Which of 9 crystals of space group P1 that contain nitrogen has a lattice parameter a of 5.041 Å, within 0.009 Å? The lattice parameter a is calculated for one candidate at a time, with SevenNet-0+D3(BJ) in SevenNet. For each candidate, the known mean atomic mass is shown in the table.

\begin{tabular}{lr}
\hline
candidate & mean atomic mass (u) \\
\hline
Zn4Si3GeN8 & 33 \\
Mg4Zr2SiSnN8 & 34 \\
Al5Ga3N8 & 29 \\
Mg4SiGe2SnN8 & 31 \\
Cd4Si3GeN8 & 45 \\
Mg4Si3GeN8 & 23 \\
Mg4Hf2SiSnN8 & 45 \\
Si3GeN4O2 & 24 \\
SiGe3N4O2 & 33 \\
\hline
\end{tabular}

Among crystals of space group P1 that contain nitrogen, a higher mean atomic mass mostly goes with a larger lattice parameter a. This follows from earlier results and guides the search.

The search begins with Mg4SiGe2SnN8. Its lattice parameter a is 5.194 Å. The value exceeds the target. Mg4Si3GeN8, whose mean atomic mass is lower at 23 u, is calculated next. It gives 5.035 Å. This crystal meets the target. The search took two runs.